**Setting the volume per atom of Zr3TiO8 (I-42m) through the biaxial strain in the (110) plane**

For Zr3TiO8 (I-42m), the aim is to find the biaxial strain in the (110) plane at which the volume per atom becomes 11.081 Å³, within 0.020 Å³. This was done with rigid-ion Morse, using LAMMPS 22 Jul 2025. Keep in mind that we can run it at -2, -1, 0, +1 and +2 %, and at no other setting.

I started at 0 %, which gave 11.199 Å³. Up to now the value is too high. It is known that stretching a crystal usually gives it more volume. Following that, the search moves on to −1 %, where the result is 11.078 Å³. This result is close enough to 11.081 Å³, so no further runs are needed. The search took two runs in total.